# Worked example: searching crystals of three elements for a target band gap

We are looking for a band gap of 1.062 eV, within 0.030 eV, among 8 crystals of three elements. The band gap is calculated for one crystal at a time, with PBEsol in GPAW 26.7.0. A relaxation with r2SCAN provided the crystal structures for these calculations.

Each candidate's mean atomic mass is known in advance and listed here.

```
candidate  structure  mean atomic mass (u)
GaAlAs2       Pmn2_1                 61.64
InBN2          P-4m2                 38.41
WSO2            Cmmm                 61.97
BeTeO4           I-4                 33.43
PdPtAs4          P-1                100.20
Mg3Te2Se        C222                 67.85
TlBiS2          R-3m                119.37
NaBiTe2     I4_1/amd                121.79
```

This trend holds for crystals of three elements in earlier results: a higher mean atomic mass mostly comes with a smaller band gap. It helps us decide which candidate to try.

We start with GaAlAs2, which gives 1.157 eV. Too high a result points to a higher mean atomic mass, and Mg3Te2Se, at 67.85 u, is calculated next, yielding 1.068 eV. This crystal meets the target, and we have found it after two runs.